The question is at which biaxial strain in the (010) plane the density of GaInAsP (Cm) reaches 4.97 g/cm³, within 0.01 g/cm³. We answer it with WC calculations in SIESTA. No settings other than -3, -2, -1 and 0 % can be used for a run.

We start at -3 % and obtain 5.10 g/cm³. Known from physics: stretching a crystal usually lowers its density. With the current value too high, the search moves to -1 % and obtains 4.97 g/cm³. Since this value is within the tolerance, we stop here, after two runs.